Finding the strain along [010] under uniaxial stress that gives TiNbN2 (C2/m) a chosen density

We want to know at which strain along [010] under uniaxial stress the density of TiNbN2 (C2/m) reaches 7.021 g/cm³, within 0.004 g/cm³. We answer this with AM05 calculations in SIESTA. Runs are available at -1.5, -0.75, 0, +0.75 and +1.5 % and at no other settings.

Starting at +1.5 %, we get a result of 7.000 g/cm³. The value obtained so far is too low. Since stretching a crystal usually lowers its density, the next run uses +0.75 %, which gives 7.023 g/cm³. The result is close enough to the target of 7.021 g/cm³, and no further runs are needed. Interpolation between the runs puts the setting for 7.021 g/cm³ itself at about +0.815 %.